The question is which pressure brings the Fermi velocity of ZnCu (CsCl type) to 13.590 ×10⁵ m/s, within 0.008 ×10⁵ m/s. Each run uses PBEsol in Quantum ESPRESSO. Only the settings 0, 2.5, 5 and 10 GPa are available for runs.

A first calculation at 2.5 GPa yields 13.553 ×10⁵ m/s. The value falls short of the target, and the right direction is not yet clear. At 0 GPa, the result is 13.509 ×10⁵ m/s. The last two runs, joined by a straight line, point to about 4.6 GPa. 5 GPa is the closest available and gives 13.595 ×10⁵ m/s. The result lies within tolerance, and the search is complete after three runs.